Selection of films that contain indium with a given ionisation energy

Which of 11 films that contain indium has an ionisation energy of 5.01 eV, within 0.05 eV? The ionisation energy is calculated with vdW-DF-cx in SIESTA 5.4.2, one candidate at a time. The geometries were taken from an earlier relaxation with PBE.

Earlier calculations give the band gap for every candidate, as shown in the following table.

| candidate | crystal structure | film | band gap (eV) |
|---|---|---|---|
| In3SbAsP(100) | Imm2 | 4.4 Å | 1.02 |
| In4SeS5(100) | C2 | 9.7 Å | 0.83 |
| Sc5InN6(010) | Cmmm | 20.5 Å | 0.34 |
| GaInSb2(11-20) | P3m1 | 6.8 Å | 0.59 |
| GaIn3Sb4(010) | Cm | 4.6 Å | 1.10 |
| In3AsP2(100) | I-4m2 | 4.3 Å | 1.71 |
| GaInN2(11-20) | R3m | 8.5 Å | 0.60 |
| InCuO2(11-20) | R-3m | 8.4 Å | 0.22 |
| Al3In2N5(11-20) | – | 8 Å, In at the surface | 0.96 |
| ScAl2InO6(001) | P2_1/c | 7.7 Å | 1.25 |
| Ga3InN4(10-10) | – | 11 Å, In at the surface | 0.43 |

Since earlier results for films that contain indium mostly pair a larger band gap with a higher ionisation energy, the candidates are chosen accordingly.

The first candidate is ScAl2InO6(001), with an ionisation energy of 6.01 eV. This is too high, so a crystal with a smaller band gap is next: Ga3InN4(10-10), with a band gap of 0.43 eV. It gives 4.72 eV. A straight line through the last two results puts the target at a band gap of about 0.61 eV. Of the remaining candidates, GaInN2(11-20) comes nearest (0.60 eV) and gives 5.18 eV. A linear estimate from the last two results places the target near a band gap of 0.54 eV. The closest remaining candidate is GaInSb2(11-20), at 0.59 eV, with 4.83 eV. The search produced no match. Its rule and the results obtained narrow the required band gap to between 0.59 eV and 0.60 eV, and no candidate still untested lies in that range. Of the crystals computed, GaInN2(11-20) gave the closest value, 5.18 eV.